Search over volume per atom for a chosen pressure in P (bcc)

Question: at which volume per atom does the pressure of P (bcc) reach 0.4 GPa, within 1.0 GPa? Answered by calculations with r2SCAN+D3(BJ) in the unnamed code. Available settings for the runs: 12.289, 12.847, 13.406, 13.458, 13.964 and 14.523 Å³. No other values can be run.

Run 1, at 13.406 Å³, gives 4.5 GPa. With the value too high, 14.523 Å³ is taken next, since a smaller volume means a higher pressure. Obtained: -3.7 GPa. A linear estimate gives about 13.964 Å³. Run at 13.964 Å³, nearest possible: 0.0 GPa. That meets the target 0.4 GPa within tolerance. Search stopped after three runs.